Finding a target minimum direct gap among crystals that contain germanium

Candidates are 11 crystals that contain germanium. Want minimum direct gap at 1.8 eV, within 0.1 eV. LDA in CP2K, one at a time. The table lists the mean nearest-neighbour distance for each candidate. These values come from earlier calculations.

| candidate | mean nearest-neighbour distance (Å) |
|---|---|
| ZnGeN2 (R-3m) | 2.06 |
| SiGe2 (P-3m1) | 2.37 |
| Si3Ge2Sn (Imm2) | 2.41 |
| MgGeN2 (Pna2_1) | 1.89 |
| Ge2Bi2Te5 (R3m) | 2.95 |
| ZnGeO3 (R3c) | 1.88 |
| Si4Ge5Sn (I-4) | 2.39 |
| Si3GeC4 (P3m1) | 1.88 |
| Al2Ge2O7 (C2/c) | 1.72 |
| ZrTiGe2O6 (I4mm) | 1.94 |
| ZnGeO2 (P4mm) | 1.99 |

Among crystals that contain germanium, earlier results link a larger mean nearest-neighbour distance to a smaller minimum direct gap in most cases. The choice follows this.

Began with ZnGeN2, which gives 1.1 eV.

This is below the target, so a crystal with a smaller mean nearest-neighbour distance is next: ZnGeO3, with 1.88 Å. It gives 1.9 eV.

This is the crystal we were looking for. The search ends.